**Screening of crystals of three elements by band gap**

A band gap of 3.37 eV, within 0.10 eV, is the target of this search among 11 crystals of three elements. For each candidate, the band gap is obtained from a separate vdW-DF-cx+U calculation in VASP. Prior to these calculations, all structures were relaxed with PBE. The following table gives the known mean atomic mass of every candidate.

```
candidate,structure,mean atomic mass (u)
KCrF3,C2/m,29.62
Pb6Se5S,Cm,139.18
Cd6Se5S,Cm,91.78
ZrTi3O8,Cm,30.23
Hg6Se5S,Cm,135.87
SmSbTe,P4/nmm,133.24
KMgF3,cubic perovskite,24.08
PrSbTe,P4/nmm,130.09
Zn6Se5S,Cm,68.27
LaSbTe,P4/nmm,129.42
Mg6Se5S,Cm,47.73
```

The choice of candidates is guided by earlier results for crystals of three elements, in which a higher mean atomic mass mostly goes with a smaller band gap.

For Zn6Se5S, the first candidate, the calculated band gap is 1.44 eV.

This result is below the target, so a crystal with a lower mean atomic mass is taken next: KMgF3, whose mean atomic mass is 24.08 u. It gives 7.10 eV.

A linear estimate from the last two results places the target near a mean atomic mass of 53.20 u. The closest remaining candidate is Mg6Se5S, at 47.73 u, which yields 2.63 eV.

Drawing a straight line through the last two points, the target should sit near a mean atomic mass of 43.81 u. ZrTi3O8 is nearest among those left, with 30.23 u, and comes out at 3.37 eV.

The target is thereby met within the tolerance, and this crystal is taken as the one looked for.